The question is which of 14 crystals of two elements has a density of 5.260 g/cm³, within 0.200 g/cm³. The density is calculated for one candidate at a time with rev-vdW-DF2 in VASP.

The mean atomic mass of each candidate is already known. The table lists it.

```
candidate          mean atomic mass (u)
NbTe2 (CdI2 type)                 116.0
PtSe2 (CdI2 type)                 117.7
GeC (WC type)                      42.3
SbI3 (R-3)                        125.6
PbTe (P6_3mc)                     167.4
CuS (zinc blende)                  47.8
Bi2S3 (C2/m)                      102.8
BiI (CsCl type)                   167.9
BaGe2 (CdI2 type)                  94.2
BiP5 (Cm)                          60.6
GaSe (R-3m)                        74.3
Ti3N (P6_322)                      39.4
AsI3 (P6_3)                       113.9
GeSe (P6_3mc)                      75.8
```

For crystals of two elements, the mean atomic mass and the density tend to rise together. A higher mean atomic mass usually means a higher density. The search uses this pattern.

1. First, BiI is calculated. It gives 8.621 g/cm³.
2. The target is lower. Hence GeSe is tried, whose mean atomic mass is lower at 75.8 u. Its value is 5.235 g/cm³.

This is the crystal sought. The search stops after two runs.